We have 10 crystals that contain bismuth and want one with a band gap of 1.95 eV, give or take 0.07 eV. Each candidate gets its own r2SCAN+D3(BJ) calculation in VASP 6.6.1. We take the structures as relaxed with PBE+D3(BJ) and do not relax them again.

The mean atomic mass of every candidate is already known, as the table below lists.

```json
[
  {"candidate": "BiSbSe3", "structure": "C2/m", "mean atomic mass (u)": 113.53},
  {"candidate": "Bi4Te3Se3", "structure": "P2/m", "mean atomic mass (u)": 145.56},
  {"candidate": "LiBiCl4", "structure": "C2/m", "mean atomic mass (u)": 59.62},
  {"candidate": "Bi2TeSe2", "structure": "R-3m", "mean atomic mass (u)": 140.70},
  {"candidate": "BiSbSe2S", "structure": "R3m", "mean atomic mass (u)": 104.15},
  {"candidate": "Bi2Te2Se", "structure": "R-3m", "mean atomic mass (u)": 150.43},
  {"candidate": "Bi3SbTe3Se3", "structure": "Cm", "mean atomic mass (u)": 136.84},
  {"candidate": "Bi4Se5S", "structure": "Pm", "mean atomic mass (u)": 126.28},
  {"candidate": "BiSe", "structure": "zinc blende", "mean atomic mass (u)": 143.98},
  {"candidate": "Bi2S3", "structure": "R-3m", "mean atomic mass (u)": 102.83}
]
```

Among crystals that contain bismuth, a higher mean atomic mass mostly goes with a smaller band gap, according to earlier results. The search uses this to pick its next candidate.

Bi3SbTe3Se3 goes first, with a band gap of 0.49 eV. To raise the value, we try Bi2S3, with a mean atomic mass of 102.83 u, which is lower. It returns 0.81 eV. The result falls short. The next candidate, LiBiCl4, has a lower mean atomic mass of 59.62 u and yields 3.21 eV. After three runs, the search ends without a match. The results so far and the rule that guides the search put the mean atomic mass of the wanted crystal between 59.62 u and 102.83 u, yet none of the untried candidates falls in that range. The closest result belongs to Bi2S3, at 0.81 eV.